Which of 10 crystals of space group Pm comes to a mean nearest-neighbour distance of 2.357 Å, within 0.010 Å, is found by calculating the candidates one after another with PET-OMat-S in UPET. To guide the choice, the table below gives the mean atomic mass of each candidate, which is known in advance.

```
candidate      mean atomic mass (u)
Pd8Si3Ge                         84
Ni2PdIrSi4                       66
Cs3KAg2Bi2                      134
ZrTiNi2Si4                       46
Ni3Pd3Sn2                        92
Zn3CdTe3S                        90
Al3Ga4InSbAs7                    70
Ti2V2Si3Ge                       44
Ni2IrSi2Ge                       73
HfTiV2Si4                        55
```

Among crystals of space group Pm, a higher mean atomic mass has mostly gone together with a larger mean nearest-neighbour distance in earlier results, and the search makes use of this.

First in line is Ni3Pd3Sn2, with a result of 2.660 Å.

The result is above the target. Turning to a crystal with a lower mean atomic mass, we pick Ni2PdIrSi4 (66 u) and get 2.354 Å.

That result lies within the tolerance, which makes this crystal the one being sought. The search ends after two runs.